The runs below search for the biaxial strain in the (001) plane that gives Si3Sn5 (P1) a volume per atom of 24.202 Å³, allowing 0.030 Å³ either way. They were done with LDA in CP2K. The data set contains runs for -2.4, -1.6, -0.8 and 0 %, and for no other settings.

Starting at 0 %, the calculation gives 24.902 Å³. So far the value is too high. It is known that stretching a crystal usually gives it more volume. This points to −0.8 % as the next setting, and the run there gives 24.655 Å³.

From a straight line through the last two points, the target lies at about −2.27 %. The run at −2.4 %, which is closest to that, gives 24.212 Å³. The run at −2.4 % gives 24.212 Å³, which meets the target of 24.202 Å³. In all, three runs were made.